To find which of 8 crystals of three elements has a minimum direct gap of 6.23 eV within 0.20 eV, I calculated the candidates one by one with r2SCAN in GPAW 26.7.0. The structures used here are those obtained from an earlier relaxation with PBE. The mean atomic mass of each candidate is already known and is listed in the following table.

| candidate | structure | mean atomic mass (u) |
|---|---|---|
| HfSiO4 | P-4m2 | 45.1 |
| MgZnSe2 | R3m | 61.9 |
| MgP2O6 | C2/c | 20.2 |
| MgSO4 | Cmcm | 20.1 |
| Al3BiSb2 | I-4m2 | 88.9 |
| K2NiF6 | Fm-3m | 27.9 |
| ScAlSb2 | P3m1 | 78.9 |
| Al5Ga3N8 | P-4 | 28.5 |

For crystals of three elements, earlier calculations show that the minimum direct gap mostly falls as the mean atomic mass rises: a higher mean atomic mass usually comes with a smaller minimum direct gap. This guided my choice.

Starting with MgZnSe2, I obtain 2.11 eV. Because this is too low, I picked MgSO4 next, with a lower mean atomic mass (20.1 u). The calculation yields 6.36 eV. The search therefore ends here, with this crystal as the one sought.